The question addressed here is at which biaxial strain in the (0001) plane the minimum direct gap of SiC5 (P3m1) reaches 4.986 eV, within 0.020 eV, and it is answered by PBE0 calculations in Quantum ESPRESSO 7.5. The geometries were not relaxed anew here, but taken from an earlier relaxation with PBEsol. Calculations are available only at -1.5, -0.75, 0, +0.75 and +1.5 %, so the answer can be given only in terms of these settings.

The first setting tried is 0 %, which gives 5.076 eV.

This value is above the target, and to find out which way to proceed a second run is made at +1.5 %, which gives 5.204 eV.

The last two runs, joined by a straight line, suggest that the target lies at about -1.05 %. The next run therefore uses -0.75 %, the nearest setting available, and gives 4.991 eV.

This falls within the tolerance around the target of 4.986 eV, so the search closes after three runs.